## Searching among crystals that contain strontium for a chosen effective hole mass

We now ask which of 9 crystals that contain strontium has an effective hole mass of 0.256 mₑ, within 0.040 mₑ. The effective hole mass is calculated with LDA in VASP 6.6.1, one candidate at a time. We take the crystal structures as relaxed earlier with r2SCAN.

The following table gives the minimum direct gap for each candidate, as obtained in earlier calculations.

```json
[
  {"candidate": "Sr3Si2As4 (C2/c)", "minimum direct gap (eV)": 0.831},
  {"candidate": "BaSrCa2Sb2O (I4mm)", "minimum direct gap (eV)": 0.567},
  {"candidate": "Sr3Si2Sb4 (C2/c)", "minimum direct gap (eV)": 0.474},
  {"candidate": "Sr2Ca2BiSbO (I4mm)", "minimum direct gap (eV)": 0.820},
  {"candidate": "BaSrAs2O6 (Cm)", "minimum direct gap (eV)": 1.857},
  {"candidate": "Sr3Si2P4 (C2/c)", "minimum direct gap (eV)": 1.013},
  {"candidate": "SrTiBi2O6 (R32)", "minimum direct gap (eV)": 0.639},
  {"candidate": "SrTiAl2O6 (P4/mmm)", "minimum direct gap (eV)": 0.834},
  {"candidate": "SrMgC4 (Cmmm)", "minimum direct gap (eV)": 2.639}
]
```

The choice is guided by what earlier results show for crystals that contain strontium. Within this group, a larger minimum direct gap mostly comes with a larger effective hole mass.

The first candidate is SrMgC4, and its effective hole mass comes out as 1.316 mₑ.

We are above the target, and a crystal with a smaller minimum direct gap comes next: Sr3Si2P4, at 1.013 eV. Its result is 1.586 mₑ.

The calculation for Sr3Si2P4 moved away from the target. This shows that the minimum direct gap is not the only thing that counts, and we continue. We are above the target, and a crystal with a smaller minimum direct gap comes next: Sr3Si2Sb4, at 0.474 eV. Its result is 0.282 mₑ.

This crystal is the one we were looking for, so the search ends here.